### The biaxial strain in the (10-10) plane that gives YScO3 (P6_3/mmc) a chosen density

At which biaxial strain in the (10-10) plane does the density of YScO3 (P6_3/mmc) come to 4.33 g/cm³, within 0.01 g/cm³? Calculations with PBE in VASP 6.6.1 answer this. Only the settings -1.2, 0, +1.2 and +2.4 % are available for this search.

The initial setting is 0 %, and the result is 4.39 g/cm³. So far the result is too high, and stretching a crystal usually lowers its density. The next run therefore uses +2.4 % and yields 4.28 g/cm³. A straight line through the last two runs reaches the target at about +1.3 %. The nearest available setting is +1.2 %, and it gives 4.33 g/cm³. This result is close enough to 4.33 g/cm³, and the search ends after three runs.

The table that follows collects the runs described above in chronological order.

| strain (%) | density (g/cm³) |
|---|---|
| 0 | 4.39 |
| 2.4 | 4.28 |
| 1.2 | 4.33 |